Using MACE-MPA-0 in MACE 0.3.16, we calculate the longitudinal speed of sound of 10 crystals of space group I4/mmm one after the other until one reaches 6.25 km/s within 0.10 km/s. The starting point is the volume per atom of each candidate, which earlier calculations supply as follows.

```
candidate   volume per atom (Å³)
HoOs2Ge2                  18.031
Ni3Ru4                    12.826
HfAl3                     16.916
Fe5Cu3                    11.952
LaFe2As2                  17.442
Mg8Si2GeSn                22.592
Ni2PtSi6                  14.460
Pb4TeSe2S                 30.959
Ti4NbN5                    9.846
TiNb2N3                   10.476
```

The choice of the next candidate follows a trend seen in earlier results for crystals of space group I4/mmm: a larger volume per atom mostly comes with a lower longitudinal speed of sound.

We take Pb4TeSe2S first and obtain a longitudinal speed of sound of 3.01 km/s. Since the result falls short of the target, the next candidate has a smaller volume per atom. We take HoOs2Ge2 (18.031 Å³) and find 4.23 km/s. The value lies below the target. We therefore choose Ti4NbN5, with a smaller volume per atom of 9.846 Å³, and obtain 8.69 km/s. A straight line through the last two results puts the target at a volume per atom of about 14.324 Å³. Among the remaining candidates, Ni2PtSi6 comes nearest (14.460 Å³), and it gives 5.58 km/s. From a linear estimate through the last two points, the target requires a volume per atom near 13.466 Å³. The nearest remaining candidate is Ni3Ru4, at 12.826 Å³, which gives 6.20 km/s. This is the crystal the search looks for, and the search ends after five runs.